At what biaxial strain in the (100) plane does Cs2PNO6 (Pm) arrive at a band gap of 3.026 eV, give or take 0.004 eV? The search below answers this with PBEsol calculations in GPAW. Because runs can only be performed at -2, -1, 0, +1 and +2 %, the question comes down to choosing among these settings.

To begin with, a run at 0 % gives 3.036 eV. That is too high, but a single run does not reveal which way to go, so a second run follows at +2 %. It gives 2.993 eV.

Since the results at 0 % and +2 % bracket the target, the search moves to +1 %, in between them, and obtains 3.014 eV. No available setting delivers the target of 3.026 eV within the tolerance. It lies between the results of the neighbouring settings 0 % and +1 %, of which 0 % is closer at 3.036 eV. Drawing a straight line between those two results suggests the target would be met at around +0.5 %.